This section looks for the biaxial strain in the (001) plane that brings the density of Zr2HfNbO8 (P-4m2) to 7.309 g/cm³ within 0.020 g/cm³. Each run is a PBE calculation in Quantum ESPRESSO 7.5. You can pick from -1.5, -0.75, 0, +0.75 and +1.5 %, and no other settings are possible for the runs.

We start at 0 % and get 7.138 g/cm³. We know that stretching a crystal usually lowers its density. With the current value too low, that points towards −0.75 %, and the run there gives 7.220 g/cm³. A straight line through the last two runs reaches the target at about −1.56 %. The nearest setting available is −1.5 %, which gives 7.300 g/cm³. That is close enough to 7.309 g/cm³, and the search ends after three runs.